## Matching a required band gap within crystals of space group P6_3mc that contain nitrogen

The task is to find which of 15 crystals of space group P6_3mc that contain nitrogen has a band gap of 1.955 eV, within 0.200 eV. We calculate the band gap one candidate at a time with PBE in VASP.

For each candidate, the mean nearest-neighbour distance is known from earlier calculations and appears in the following table.

\begin{tabular}{lr}
\hline
candidate & mean nearest-neighbour distance (Å) \\
\hline
H4NF & 1.154 \\
Sc2BN3 & 1.833 \\
LiRuN & 2.076 \\
GaAl3N4 & 1.910 \\
AlGa2N3 & 1.934 \\
WMo3N4 & 2.152 \\
AgPbN & 2.421 \\
AlNO4 & 1.413 \\
GaIn3N4 & 2.049 \\
Ti2Cr2AlN3 & 2.133 \\
In2BN3 & 1.871 \\
Sc3GaN4 & 2.050 \\
Al2GaN3 & 1.916 \\
ScGa2N3 & 1.994 \\
AuGeN & 2.226 \\
\hline
\end{tabular}

Among crystals of space group P6_3mc that contain nitrogen, those with a larger mean nearest-neighbour distance mostly have a smaller band gap, according to earlier results. We use this to choose the next candidate. Starting with H4NF, we obtain 5.955 eV. To bring the value down, we pick a crystal with a larger mean nearest-neighbour distance, Sc2BN3 at 1.833 Å. It gives 2.057 eV. This crystal satisfies the target of 1.955 eV within the tolerance, and the search closes after two runs.